Selection of a crystal by band gap from crystals of three elements

The aim was to find which of 9 crystals of three elements had a band gap of 2.079 eV, within 0.100 eV. The band gap was calculated with PBE+D3 in GPAW, one candidate at a time. Before these calculations, all structures had been relaxed using LDA. Each candidate was listed with its mean atomic mass, which was known beforehand.

| candidate | mean atomic mass (u) |
|---|---|
| MgZnSe2 (P6_3mc) | 62 |
| Zn3SeS2 (Cc) | 57 |
| InTlSe2 (I4/mcm) | 119 |
| AlAgTe2 (I-42d) | 98 |
| LiSi2N3 (Cmc2_1) | 18 |
| GaIn2P3 (Cc) | 65 |
| GaInSb2 (P3m1) | 107 |
| GaIn2P3 (Imm2) | 65 |
| SiGeO4 (I4_1md) | 27 |

Since earlier results for crystals of three elements had mostly paired a higher mean atomic mass with a smaller band gap, this relation was used to pick the next candidate.

LiSi2N3 was calculated first and gave 5.157 eV.

A result that high called for a higher mean atomic mass. The next candidate, AlAgTe2, with a mean atomic mass of 98 u, gave 1.296 eV.

The result fell short of the target, and GaIn2P3 (Cc), whose mean atomic mass was 65 u, was chosen for its lower mean atomic mass. It gave 1.173 eV.

With GaIn2P3 (Cc), the result went the wrong way despite the rule of thumb, which showed that the mean atomic mass alone did not settle the matter. The search was continued. A result that low called for a lower mean atomic mass. The next candidate, Zn3SeS2, with a mean atomic mass of 57 u, gave 2.094 eV.

The result matched the target of 2.079 eV within the tolerance, so this crystal was the one sought.